This section finds the biaxial strain in the (0001) plane at which Mn2SbPSe6 (R3) has a maximum atomic spin moment of 3.884 μB, within 0.007 μB. The runs use rVV10 in VASP 6.6.1. Runs are available only at -2.4, -1.2, 0, +1.2 and +2.4 %.

Starting at 0 %, the value is 3.824 μB. The result is too low, but one run cannot show which way to move. A second run at +1.2 % gives 3.863 μB. By a linear estimate from the last two runs, the target lies at about +1.8 %. The next run is at +2.4 %, the closest setting. It gives 3.899 μB. The settings +1.2 % and +2.4 % are neighbours. The target of 3.884 μB lies between their results. Neither result is within the tolerance. The closest is +2.4 %, with 3.899 μB. A straight line between the two results reaches the target at about +1.9 %.